The question is which of 14 crystals that contain iron has a density of states near the Fermi level of 0.471 states/eV per atom, within 0.030 states/eV per atom. The density of states near the Fermi level is calculated for one candidate at a time with PBE in VASP 6.6.1. The following table gives the mean atomic mass of each candidate, which is already known.

```
candidate          structure  mean atomic mass (u)
SrFeSO                  Pmmm                 47.88
Fe2Co3Cu3               P4mm                 59.89
YFeAsS                P4/nmm                 62.93
HfFeCo3Ni3              P4mm                 73.40
GaFe2Sb                 P2_1                 75.79
FeCoNiPb               F-43m                 95.17
FePd2                  P-3m1                 89.56
BaFe2AsP                I4mm                 70.98
FeCo2                 I4/mmm                 57.90
Fe2Ni3Ag3               P4mm                 76.42
ScFeTe3     cubic perovskite                 96.72
ZrFePd                  Imma                 84.50
Fe3Mo3GeSn                Pm                 80.84
CaFe2P2               I4/mmm                 42.74
```

Earlier results for crystals that contain iron show that those with a higher mean atomic mass mostly have a higher density of states near the Fermi level, and this guides the choice. For FePd2, the first candidate, the density of states near the Fermi level comes out as 0.807 states/eV per atom. Too high. Next comes HfFeCo3Ni3, whose mean atomic mass is lower, at 73.40 u, and its result is 0.805 states/eV per atom. This is too high, so a crystal with a lower mean atomic mass is next: FeCo2, with 57.90 u. It gives 0.790 states/eV per atom. With the result too high, CaFe2P2 is chosen for its lower mean atomic mass of 42.74 u. It yields 0.412 states/eV per atom. Drawing a straight line through the two latest results gives a mean atomic mass of about 45.11 u. Among the remaining crystals, SrFeSO (47.88 u) is nearest, with a result of 0.491 states/eV per atom. Here the search stops, since this crystal meets the target within the tolerance.